Which of 8 crystals that contain potassium has a band gap of 2.9 eV, within 0.1 eV? To find out, we calculate the band gap of one candidate after another with r2SCAN+rVV10 in VASP. Before these calculations, all structures were relaxed with PBEsol. For all candidates, the mean atomic mass is known in advance. The values are as follows.

```
candidate  structure  mean atomic mass (u)
KNaAlIn        F-43m                  51.0
KMgSb         P6_3mc                  61.7
KLaTi2O6        Amm2                  37.0
KInS2           R-3m                  54.5
KLaTi2O6      P4/mmm                  37.0
KLaIrO4         I4mm                  62.0
KNaGa2O4          P1                  33.2
K2MnF4        I4/mmm                  29.9
```

Among crystals that contain potassium, a higher mean atomic mass has mostly gone together with a smaller band gap in earlier results. The search uses this as a guide. A first calculation, for KLaTi2O6 (Amm2), yields 2.3 eV. The result lies below the target. We therefore move to a lower mean atomic mass and calculate K2MnF4 (29.9 u), which yields 3.0 eV. The search is complete after two runs, with this crystal as the result.